Which biaxial strain in the (001) plane gives Co7Ni (Pmm2) a strain normal to the plane of -1.081 %, within 0.100 %? We find out by calculation with PBEsol in VASP 6.6.1. Runs are available only at -1.5, -0.75, +0.75 and +1.5 %.

At +0.75 %, the first run yields -0.582 %. So far the value is too high. We know that a crystal that is stretched in a plane usually gets thinner across it. The search therefore moves to +1.5 %. The result is -1.145 %.

That result is close enough to the target of -1.081 %. The search stops here. To hit exactly -1.081 %, interpolation suggests a setting of about +1.415 %.